Which biaxial strain in the (001) plane brings the density of VCoSi (Pnma) to 6.43 g/cm³, within 0.02 g/cm³? PET-OMAD-S calculations in UPET give the answer. We can run at -3, -1.5, 0, +1.5 and +3 % only.

The search starts at 0 %, which gives 6.55 g/cm³.

Because stretching a crystal usually lowers its density, a value that is too high points to +1.5 % as the next setting. It gives 6.42 g/cm³.

With this result inside the tolerance, the search is complete.